Using PBEsol in VASP, I look for the pressure at which GeTe (R3m) reaches a Young's modulus of 105.42 GPa, within 2.00 GPa. Runs are available at 0, 1.5, 3 and 4.5 GPa and at no other settings.

Starting at 0 GPa, I get 79.46 GPa. My first run used the setting at one end of the range, and its result came out too low. That leaves only settings on one side, so I ran 3 GPa next, which gives 106.61 GPa. That meets the target: at 3 GPa, the value is 106.61 GPa, after two runs. Exactly 105.42 GPa would lie at roughly 2.87 GPa, interpolating between runs.